This search asks which of 9 crystals that contain silver has an elastic constant C12 of 77 GPa, within 5 GPa. We calculate the elastic constant C12 with SevenNet-l3i5 in SevenNet 0.13.0, one candidate at a time. Earlier calculations supply these values of the formation energy for the candidates:

```
candidate,formation energy (eV/atom)
Co3Ni2Ag (P-3m1),0.1264
Zr4Ti4Ag3Au (I4mm),-0.1630
Sr2Cd5Ag5 (P-6m2),-0.2262
InAg2AuPd (R3m),-0.0979
AgMo (WC type),0.5620
MgZnAgGe (F-43m),0.0213
AgReO4 (I4_1/a),-1.2457
MgAgF3 (cubic perovskite),-2.5364
AlNiAg (R3m),-0.0775
```

The search draws on a trend from earlier results: crystals that contain silver with a higher formation energy mostly have a higher elastic constant C12.

AlNiAg comes first and gives an elastic constant C12 of 106 GPa.

Since the value is too high, we move to a lower formation energy and calculate Sr2Cd5Ag5 (−0.2262 eV/atom), which yields 39 GPa.

That is too low, so the next candidate has a higher formation energy: InAg2AuPd, at −0.0979 eV/atom. It gives 78 GPa.

The result falls within the tolerance of the target, so this crystal is the one sought, found after three runs.